Goal: find the biaxial strain in the (110) plane at which the volume per atom of Ba2ZrRuO6 (P4/mmm) reaches 14.04 Å³, within 0.03 Å³. We run r2SCAN calculations in the unnamed plane-wave code. We can run the calculations only at -1.5, -0.75, 0, +0.75 and +1.5 %.

The run at 0 % gives 13.91 Å³. The current value is too low. Because stretching a crystal usually gives it more volume, the search continues with +1.5 % and gets 14.18 Å³. From the last two runs a straight line gives roughly +0.72 %. We take +0.75 % as the nearest setting. Result: 14.04 Å³. That is within the tolerance. The search takes three runs in total.